The aim of this series of runs is to find the biaxial strain in the (0001) plane at which the in-plane stress of MoTe2 (P6_3/mmc) reaches 4.4 GPa, within 0.5 GPa. Each run is a rev-vdW-DF2 calculation in Quantum ESPRESSO. Calculations in this data set can be run only at -3, -1.5, +1.5 and +3 %, and no intermediate settings are available.

A first calculation at -1.5 % returns -2.3 GPa. The result up to here was too low. Given that more stretching needs more tensile stress, the appropriate next setting was +3 %, and it gave 4.1 GPa. The result falls within the tolerance around the target 4.4 GPa, which ended the search after two runs.